## The density of SrCaTi2O6 (P4/mmm) as a function of pressure: locating the target

We want the pressure at which the density of SrCaTi2O6 (P4/mmm) comes to 4.697 g/cm³, give or take 0.009 g/cm³, and we are finding it with rigid-ion Morse in LAMMPS. For now, the set of settings we can run is limited to 0, 2.5, 5 and 7.5 GPa.

At 0 GPa, the starting point, the result is 4.521 g/cm³. Our current value is too low, and pressure raises the density. That tells us which side to search, so the next setting was 5 GPa, giving 4.645 g/cm³. From the last two points, a straight line hits the target at roughly 7.1 GPa. The closest setting on offer is 7.5 GPa, with a result of 4.703 g/cm³. That result falls inside the tolerance, which completes the search.